# Choosing the biaxial strain in the (010) plane at which CoNi2Cu (P2/m) attains a required volume per atom

We want the biaxial strain in the (010) plane at which CoNi2Cu (P2/m) has a volume per atom of 10.7 Å³, within 0.1 Å³. To find it, runs are made with MACE-MPA-0 in MACE 0.3.16. A run may be requested at -3.6, -2.4, -1.2 and 0 %, but not at any other setting.

The search starts at 0 %. The result there is 11.2 Å³. The value so far is too high. Since stretching a crystal usually gives it more volume, the next setting to try is -2.4 %, which gives 10.9 Å³. Drawing a straight line through the last two results, we expect the target at about -4.0 %. The nearest setting we can use is -3.6 %. It gives 10.7 Å³. This is within the tolerance of the target, and the search is complete.